# Finding a target minimum direct gap among crystals of space group P6_222

Among 8 crystals of space group P6_222, the task is to find one with a minimum direct gap of 0.8 eV, within 0.2 eV. Candidates were run with PBE in VASP 6.6.1, one by one. The formation energy of each candidate is known from earlier calculations and listed below.

```
candidate,formation energy (eV/atom)
SiS2,-0.393
CO2,-0.611
SiO2,-2.800
MoSn2,0.189
TiO2,-3.035
SnO2,-1.257
BeF2,-3.260
SiSe2,-0.199
```

Earlier data on crystals of space group P6_222 point the way here. Those with a higher formation energy mostly show a smaller minimum direct gap.

The first candidate is CO2, whose minimum direct gap comes out at 6.1 eV. That is too high, so a crystal with a higher formation energy comes next: MoSn2, with a formation energy of 0.189 eV/atom. It gives 0.3 eV. Drawing a straight line through the two most recent results gives a formation energy of roughly 0.120 eV/atom. Among those left, SiSe2 (-0.199 eV/atom) is nearest, and its result is 0.8 eV. That settles it. This crystal is the one looked for, after three runs in total.